At which biaxial strain in the (001) plane does the volume per atom of AlGa5P6 (Cm) reach 19.9 Å³, within 0.1 Å³? We answer this with PET-OMAD-S+D3(BJ) calculations in UPET. The settings available for the runs are -2, -1, 0, +1 and +2 %, and no others.

We start at +2 % and get 20.2 Å³.

The current value is too high. From physics, stretching a crystal usually gives it more volume. That points us to +1 %, and the run gives 19.9 Å³. That is within the tolerance, and the search ends after two runs.